## Selection of a crystal with a chosen effective electron mass from crystals with the half-Heusler structure

Which of 15 crystals with the half-Heusler structure has an effective electron mass of 1.594 mₑ, within 0.050 mₑ? The effective electron mass is calculated with LDA in Quantum ESPRESSO, one candidate at a time.

Values of the band gap from earlier calculations are given below for all candidates.

```
candidate  band gap (eV)
VCoSn               0.65
HfPdSn              0.43
ZrPtGe              1.29
HfPtSn              0.94
LaPtSb              0.31
ScNiAs              0.50
YPtSb               0.43
TiPdGe              0.75
LiMgAs              1.24
TaCoSn              1.08
LiZnAs              0.78
BaHF                3.40
NbCoSi              0.81
TiNiSi              0.81
CaMgGe              0.70
```

Earlier results for crystals with the half-Heusler structure show that those with a larger band gap mostly have a larger effective electron mass. This guides the choice.

The search starts with NbCoSi, which gives 0.196 mₑ. This is too low, so a crystal with a larger band gap is next: ZrPtGe, with 1.29 eV. It gives 1.123 mₑ. A value below the target calls for a larger band gap. The choice is BaHF, whose band gap is 3.40 eV, and its result is 1.577 mₑ. The search is complete. This crystal is the one that was looked for.